A search among crystals that contain molybdenum for a given density

Which of 10 crystals that contain molybdenum has a density of 5.875 g/cm³, within 0.090 g/cm³? The density is calculated with PBE+D3(BJ) in VASP 6.6.1, one candidate at a time.

Known values of mean atomic mass for all candidates are given below.

```
candidate       structure  mean atomic mass (u)
Ta2WMoS8             P3m1                    75
V2Mo2SeS7            P3m1                    50
WMo3S8                 Cm                    61
NbWMo2Se8            Imm2                    92
ZrMoPCl              Pmm2                    63
Nb2Mo2Te3Se2S3         Pm                    85
TaMo3Se8             Imm2                    92
MoTeC              Cmc2_1                    79
Ta2ReMoTe4S4           Pm                   107
Mo2SeS3            P2_1/m                    61
```

In earlier results for crystals that contain molybdenum, the density is mostly higher when the mean atomic mass is higher. This relation is used to select the next candidate.

1. First, ZrMoPCl is calculated. Its density is 6.214 g/cm³.
2. The result is too high. The next candidate, WMo3S8, has a lower mean atomic mass (61 u) and gives 5.852 g/cm³.

This lies inside the tolerance, which identifies this crystal as the one sought.